## C (single layer): locating a target maximum zone-centre phonon frequency without LO shift as a function of strain along the line at right angles to a shortest lattice vector under uniaxial stress

A target maximum zone-centre phonon frequency without LO shift of 1497.2 cm⁻¹ for C (single layer), within 4.0 cm⁻¹, is approached by varying the strain along the line at right angles to a shortest lattice vector under uniaxial stress, with each run computed using PET-OMAD-S in UPET. Only the settings 0, +1.2, +2.4 and +4.8 % were accessible to the calculations.

The search is started at 0 %, where 1575.1 cm⁻¹ is obtained.
The value from the first run at an extreme setting was found to be too high, which left settings on one side only. +1.2 % was taken next and gave 1555.3 cm⁻¹.
From a straight line through the two most recent results, the target is expected at about +4.7 %. At +4.8 %, the nearest available setting, 1497.4 cm⁻¹ is obtained.
The tolerance is therefore satisfied, and the search was completed after three runs.